The search covers 13 crystals of three elements. Target: a net spin moment per atom of 1.0 μB, within 0.1 μB. Each candidate is calculated in turn, with PBEsol in VASP.

Earlier calculations give the density of states near the Fermi level of each candidate:

```
candidate  structure  DOS within 0.2 eV of the Fermi level (states/eV per atom)
Ga3Co2Ir      P4/mmm                                                        0.4
Al2Co5Cu        P3m1                                                        0.8
SmB5C           P4mm                                                        1.4
Fe5Co4Pd      P4/mmm                                                        0.8
Pr2TeO2        P-3m1                                                        2.6
NbCrN2          R-3m                                                        0.5
LiFeS2      I4_1/amd                                                        0.8
MnCoPd6       P4/mmm                                                        1.2
Co4NiCu5          Cm                                                        1.0
Mn2Co3Ni3      P-4m2                                                        1.4
FeCoPt          Imm2                                                        1.1
TiAlAg6         Pmm2                                                        0.5
CuMoF6           R-3                                                        0.8
```

Earlier results cover crystals of three elements. In these, the net spin moment per atom is mostly larger where the density of states near the Fermi level is higher. The search uses this as a guide. LiFeS2 is calculated first. It gives 0.6 μB. The result is too low. Next is MnCoPd6, with a higher density of states near the Fermi level (1.2 states/eV per atom). It gives 0.9 μB. This crystal meets the target of 1.0 μB. The search stops.